For Mg3CdI2N2 (Cmm2), the strain along [010] under uniaxial stress is sought at which the volume per atom comes to 22.875 Å³, with a tolerance of 0.010 Å³. Each run is a PBE+D3 calculation in SIESTA. Calculations are available only at 0, +0.8, +1.6 and +2.4 %.

A first calculation at 0 % yields 22.696 Å³. So far the value is too low. It is known that stretching a crystal usually gives it more volume. The next run accordingly used +1.6 % and obtained 22.881 Å³. The result is close enough to 22.875 Å³ to lie within the tolerance, so the search stops here. An interpolation between the calculated points puts exactly 22.875 Å³ at about +1.548 %.